I looked for the strain along [001] under uniaxial stress that brings the transverse strain of BaSnO3 (cubic perovskite) to -0.13 %, within 0.03 %, using rigid-ion Morse in LAMMPS and trying one setting after another. I should add that I can only run the calculations at -1, -0.5, +0.5 and +1 % and at nothing in between.

The first setting was -0.5 %, with a result of 0.13 %. The value so far was too high, and since a crystal that is stretched in one direction usually shrinks across it, the next setting had to lie on the side that corrects this. I chose +0.5 %, which gave -0.13 %. This run, at +0.5 %, gave -0.13 %, which is close enough to -0.13 %, and so two runs were enough.